Our aim is to find the pressure at which MnAlFe2 (Heusler) has a density of 7.52 g/cm³, within 0.02 g/cm³. To this end we carry out a series of PBEsol calculations in VASP. We should keep in mind that runs are possible only at 0, 3, 6 and 12 GPa.

The search opens with a run at 0 GPa, which gives 7.34 g/cm³. To correct a value that is too low, we use the fact that pressure raises the density. It points to 3 GPa as the next setting, for which we find 7.43 g/cm³.

A linear estimate from the last two runs places the target near 6.0 GPa. The nearest setting we can use is 6 GPa, and there the calculation gives 7.52 g/cm³. Since this is within the tolerance of the target, the search ends at this point.